Crystals of space group C2/m: a search by maximum zone-centre phonon frequency without LO shift

In this exercise I search 8 crystals of space group C2/m for a maximum zone-centre phonon frequency without LO shift of 703.8 cm⁻¹, within 20.0 cm⁻¹, calculating one candidate at a time with SevenNet-0 in SevenNet 0.13.0.

Earlier calculations give the mean nearest-neighbour distance for each candidate, as listed here.

<table>
<tr><th>candidate</th><th>mean nearest-neighbour distance (Å)</th></tr>
<tr><td>Ti3VO8</td><td>1.9591</td></tr>
<tr><td>Ba2SiN2Cl2</td><td>2.3987</td></tr>
<tr><td>Ni4Pd</td><td>2.4658</td></tr>
<tr><td>La2YCu3O6</td><td>1.9607</td></tr>
<tr><td>Zr2V2WMo</td><td>2.7917</td></tr>
<tr><td>Na2VNiO4</td><td>2.0749</td></tr>
<tr><td>TaNbAl6</td><td>2.7236</td></tr>
<tr><td>Sr2ZrHfO6</td><td>2.1803</td></tr>
</table>

I choose the candidates using a trend from earlier results: among crystals of space group C2/m, the maximum zone-centre phonon frequency without LO shift is mostly lower where the mean nearest-neighbour distance is larger.

For Na2VNiO4, the first candidate, I get a maximum zone-centre phonon frequency without LO shift of 575.6 cm⁻¹. Too low. The next candidate should have a smaller mean nearest-neighbour distance, so I pick Ti3VO8 (1.9591 Å), which gives 735.0 cm⁻¹. A straight line through the last two results puts the target at a mean nearest-neighbour distance of about 1.9818 Å. Of the candidates left, La2YCu3O6 comes nearest (1.9607 Å), and it gives 673.8 cm⁻¹. At this point I have to report that the search found nothing. From the rule I followed and the results collected, the mean nearest-neighbour distance of the wanted crystal should lie between 1.9591 Å and 1.9607 Å. No candidate still on my list has a mean nearest-neighbour distance in that range. For comparison, the closest result was La2YCu3O6's, 673.8 cm⁻¹.